Calculations with PW91 in GPAW, made for one candidate at a time, are to find which of 9 crystals that contain bromine has an effective hole mass of 0.60 mₑ, within 0.01 mₑ. The crystal structures had been relaxed beforehand with PBE.

The table below lists the band gap of each candidate, taken from calculations made earlier.

\begin{tabular}{lrr}
\hline
candidate & structure & band gap (eV) \\
\hline
Cu3I2Br & Imm2 & 0.5 \\
ScAlBr6 & R-3 & 2.0 \\
ScAlBr5Cl & P1 & 2.0 \\
CuAgBr2 & P3m1 & 0.4 \\
Na4BrCl3 & I4/mmm & 4.7 \\
Cu3AgBr4 & P-43m & 0.4 \\
ScAlBr4Cl2 & P-1 & 2.0 \\
LiAg3Br2Cl2 & P4mm & 0.8 \\
CuAg3Br4 & P-43m & 0.5 \\
\hline
\end{tabular}

Previous results for crystals that contain bromine show band gap and effective hole mass rising mostly together, those with a larger band gap having a larger effective hole mass. This guides the selection.

The search starts with Na4BrCl3, which gives 1.79 mₑ.

The result is too high. The next candidate therefore has a smaller band gap: LiAg3Br2Cl2, at 0.8 eV, which gives 0.57 mₑ.

Too low a result calls for a larger band gap. The choice falls on ScAlBr6, whose band gap is 2.0 eV, and it gives 0.60 mₑ.

It is thus the crystal that was looked for.